We search 15 crystals that contain germanium for a maximum zone-centre phonon frequency without LO shift of 354.46 cm⁻¹ within 30.00 cm⁻¹, running SevenNet-l3i5 in SevenNet on one candidate after another. Earlier calculations supply the mean nearest-neighbour distance for every candidate. The table collects these values.

```
candidate    structure  mean nearest-neighbour distance (Å)
Pd2SiGe           Pmma                                 2.51
Ti2GePbO6       P4/mmm                                 2.11
TiGe2SnO6         Pmm2                                 1.98
SiGeS2O2            C2                                 1.86
Si4Ge3Sn          Pmm2                                 2.45
Mn3Ni3Ge2         R-3m                                 2.42
VCd2Ge          P4/mmm                                 2.87
NbSi2Ge4Pb          Pm                                 2.52
NiRu5Si3Ge3       Imm2                                 2.55
Ni6Ir2Si7Ge         Pm                                 2.33
Ge4Sn5C            R3m                                 2.52
GeC3O8              C2                                 1.41
Al2Pt9Ge         P-3m1                                 2.76
VSiGe             Fdd2                                 2.53
HfSi2GeO8        I-4m2                                 1.71
```

For crystals that contain germanium, earlier results link a larger mean nearest-neighbour distance to a lower maximum zone-centre phonon frequency without LO shift in most cases, and the search follows this trend.

1. The search begins with GeC3O8. Its maximum zone-centre phonon frequency without LO shift comes out at 1178.11 cm⁻¹.
2. Above target. Next comes Si4Ge3Sn, with a larger mean nearest-neighbour distance (2.45 Å), and the result is 343.20 cm⁻¹.

This crystal meets the target of 354.46 cm⁻¹, so the search ends after two runs.